Locating the biaxial strain in its plane that yields a desired ionisation energy for ZrHfS4 (single layer)

At which biaxial strain in its plane does the ionisation energy of ZrHfS4 (single layer) reach 6.208 eV, within 0.020 eV? We answer this with PBE calculations in GPAW. Runs can be carried out only at -3, -1.5, 0, +1.5 and +3 %, with no intermediate settings.

A first calculation at 0 % returns 6.440 eV.

This is too high, and one run does not show which direction lowers it. A second run at -3 % gives 6.196 eV.

No further adjustment is required, as this result meets the tolerance.